Among 11 crystals that contain nickel, one is sought whose density lies within 0.2 g/cm³ of 8.5 g/cm³. Each candidate is calculated in turn with MACE-MPA-0 in MACE 0.3.16.

Below is the known mean atomic mass of every candidate.

```
candidate	mean atomic mass (u)
Co2NiCu (Cm)	60.0
VNi2 (Immm)	56.1
Ni4Mo (I4/m)	66.1
Ni3Ag2Au (P-3m1)	98.1
NiPd5Sn8 (P1)	110.0
Ni7PtSiGe7 (Cm)	71.4
Fe3Co3Ni4 (P4mm)	57.9
CoNiW2 (Pmmm)	121.3
TaNi2 (I4/mmm)	99.4
Mn5Co3NiPt (P4mm)	70.5
NiPd2Si6 (Immm)	48.9
```

Within crystals that contain nickel, the mean atomic mass and the density have so far tended to rise together, those with a higher mean atomic mass mostly having a higher density. This informs the selection.

Candidate 1: Ni4Mo. Result: 9.3 g/cm³. Too high. Moving to a lower mean atomic mass, the search takes Fe3Co3Ni4, whose mean atomic mass is 57.9 u, and obtains 8.6 g/cm³. The search stops at Fe3Co3Ni4, whose result of 8.6 g/cm³ meets the target. Total: two runs.